### Band gap of KLaSn2O6 (I-42m) as a function of biaxial strain in the (001) plane

Calculations with PBEsol in Quantum ESPRESSO determine the biaxial strain in the (001) plane at which the band gap of KLaSn2O6 (I-42m) comes to 1.802 eV, within 0.010 eV. Runs are available only at -2.25, -1.5, -0.75 and 0 %.

At 0 %, the first result is 1.698 eV. An end-of-range setting was used first. Its value was too low, and only one direction was left open. The next run, at -1.5 %, gave 1.898 eV. A linear estimate from the last two results puts the target near -0.78 %. The closest setting is -0.75 %, which gives 1.800 eV. This is within the tolerance. The search ends after three runs.